Here the goal is a lattice parameter b of 2.9026 Å for TaMoN2 (Pmm2), to within 0.0010 Å, by adjusting the share of N replaced by O. I did the calculations with r2SCAN in VASP 6.6.1. My runs are limited to 0, 6.25, 12.5 and 25 %, with nothing in between.

My first run was at 25 %, which gives 2.8865 Å.

A run at one limit of the range gave a value that is too low. The search can only move inward from there. Next comes 12.5 %, with a result of 2.8979 Å.

The straight line through the last two results hits the target around 7.3 %. The closest setting is 6.25 %, and that gives 2.9029 Å.

So 6.25 % does it, with 2.9029 Å, close enough to 2.9026 Å. It took three runs.